**Picking one of the crystals of space group P4mm that contain silicon by its basal-plane Drude plasma energy**

We look for a basal-plane Drude plasma energy of 2.9 eV, within 0.1 eV, among 13 crystals of space group P4mm that contain silicon. The basal-plane Drude plasma energy is calculated with r2SCAN in the unnamed code, one candidate at a time. The table below lists the volume per atom for every candidate, taken from earlier calculations.

| candidate | volume per atom (Å³) |
|---|---|
| Ni2Pt2SiGe | 13.109 |
| Ni2Ir2SiGe | 12.698 |
| Pt2SiGe | 15.277 |
| WMoSi2Ge2 | 14.205 |
| Ti2Mo2SiGe | 15.693 |
| Ti2W2SiGe | 15.855 |
| Ti2V2SiGe | 14.659 |
| IrRuSiGe | 13.484 |
| Ni2Pd2SiGe | 13.033 |
| Ni2Ru2SiGe | 12.674 |
| NiRuSi2 | 12.228 |
| Zr2Ti2SiGe | 18.182 |
| TaWSi2Ge2 | 14.731 |

Among crystals of space group P4mm that contain silicon, a larger volume per atom mostly goes with a higher basal-plane Drude plasma energy, according to earlier results. That helps us pick the next candidate.

First up is Ni2Pt2SiGe, with a basal-plane Drude plasma energy of 3.8 eV. Too high. The next candidate should have a smaller volume per atom. We choose Ni2Ru2SiGe, whose volume per atom is 12.674 Å³, and get 3.2 eV. The linear estimate from the last two results is a volume per atom of about 12.456 Å³. NiRuSi2, at 12.228 Å³, is the nearest one left. Its result is 2.9 eV. It meets the target within the tolerance. We have found our crystal.